### Selection from crystals of space group Cm by band gap

Target: a band gap of 2.1 eV within 0.1 eV, among 16 crystals of space group Cm. Each candidate was calculated individually with PBE using CP2K. The structures used in these calculations had previously been relaxed with PBEsol. Each candidate is listed below with its mean atomic mass, which was available before the search.

```
candidate    mean atomic mass (u)
YAl3In2N6                   40.29
Al6Sb3As2P                  59.00
Sc3Al2GaN6                  28.55
Sn2Sb2Te4Se                118.92
Si13Ge                      31.27
TiSiC2                      24.99
ZrTi2Pb3O9                  63.50
YAl3N4                      28.23
Nb3AsP2                     69.26
ScB3N4                      16.68
SrHfTaNbO8                  55.66
Si3Pb2                      99.73
VW2Si3Ge3                   80.09
TaVCdO6                     48.92
Si3Ge4Sn2C                  62.42
ZnGe2SnN4                   48.17
```

The choice of candidates relied on earlier results for crystals of space group Cm, in which the band gap is mostly smaller where the mean atomic mass is higher.

The calculation for Sn2Sb2Te4Se, taken first, yields 0.0 eV. To raise the result, a candidate with a lower mean atomic mass was selected: ZrTi2Pb3O9, with 63.50 u. It gives 2.0 eV. ZrTi2Pb3O9 meets the target with 2.0 eV, after two runs.